Using VASP 6.6.1 with PBEsol, we determine the share of Ta replaced by V at which the lattice parameter c of TaNbC2 (C2/m) comes to 6.29 Å, allowing a tolerance of 0.01 Å. Runs are limited to 0, 33.3, 66.7 and 100 %, and no intermediate settings are available.

At 100 %, the starting point, the result is 6.06 Å. A value that is too low at the outermost setting leaves only one direction for the search. The next run therefore used 33.3 %, and the value obtained was 6.22 Å. A linear estimate from the last two results places the target near 4 %. We therefore run at 0 %, the closest available setting, and obtain 6.29 Å. The result is within the tolerance of the target value, so no further runs are needed.